Identifying a crystal with a chosen density among crystals that contain oxygen

Which of 11 crystals that contain oxygen has a density of 8.4 g/cm³, within 0.2 g/cm³? We calculate the density one candidate at a time with TM in VASP.

The following table gives the known mean atomic mass of every candidate.

```
candidate	structure	mean atomic mass (u)
La4Sn3PbO4	I4mm	99
TiO2	rutile	27
Ba2ScZrO6	Fm-3m	51
PbO2	Pa-3	80
Ba2ScTiO6	Fm-3m	46
BeO	wurtzite	13
GeSnO3	cubic perovskite	48
Al3GaO6	R3	25
Ca2VO4	I4/mmm	28
Sr2AgSbO6	I4/m	50
Ge2Bi2O7	Fd-3m	61
```

Guided by earlier results for crystals that contain oxygen, in which the density is mostly higher where the mean atomic mass is higher, the search proceeds accordingly.

1. First, GeSnO3 is calculated, yielding 6.1 g/cm³.
2. The result falls short of the target. We turn to PbO2, whose mean atomic mass is higher at 80 u, and obtain 10.1 g/cm³.
3. A straight line through the last two results puts the target at a mean atomic mass of about 66 u. Of the remaining candidates, Ge2Bi2O7 comes nearest (61 u) and gives 8.4 g/cm³.

With the target of 8.4 g/cm³ met, this crystal is the one sought, found after three runs.